For CoIrMo6 (Pm-3), runs with PBE in VASP 6.6.1 search for the share of Mo replaced by W that brings the maximum atomic spin moment to 0.88 μB, within 0.02 μB. Sampling is restricted to 0, 33.3, 50, 83.3 and 100 %, with nothing in between.

At 100 %, the first run gives 0.74 μB. With the first run at a limit of the range and its value too low, the remaining choices all lie on one side. The run at 50 % yields 1.03 μB. From the last two results, a straight line suggests roughly 76 %. The nearest choice is 83.3 %, which gives 0.87 μB. Target reached: 83.3 % gives 0.87 μB, close enough to 0.88 μB, after three runs in all.